## Finding the biaxial strain in the (0001) plane at which GeSiC2 (R3m) attains a chosen band gap

I sought the biaxial strain in the (0001) plane at which the band gap of GeSiC2 (R3m) reaches 0.221 eV within 0.020 eV, using PBEsol calculations in VASP 6.6.1. Calculations can be carried out only at the following settings: 0, +0.8, +1.6 and +2.4 %.

The initial calculation at +0.8 % resulted in 0.344 eV. The result is too high, but one point cannot show the direction of change, so I added a run at +2.4 %. This gave 0.536 eV. The last two runs, joined by a straight line, point to about -0.22 %. At 0 %, the closest available setting, I obtained 0.234 eV. The result agrees with the target within the tolerance, and the search was complete after three runs.

The complete sequence of runs described above is listed in the following table.

| strain (%) | band gap (eV) |
|---|---|
| 0.8 | 0.344 |
| 2.4 | 0.536 |
| 0 | 0.234 |